For SnO2 (rutile), the biaxial strain in the (001) plane is varied until the maximum zone-centre phonon frequency without LO shift is within 1.00 cm⁻¹ of 734.94 cm⁻¹. All runs use PBE in Quantum ESPRESSO. Calculations are available only at -1.5, -1, -0.5 and 0 %.

The search starts at -0.5 %, which gives 717.08 cm⁻¹. The result is too low. A second point at -1.5 % is needed to establish the direction. It gives 734.37 cm⁻¹. With 734.37 cm⁻¹ at -1.5 %, the target of 734.94 cm⁻¹ is met after two runs.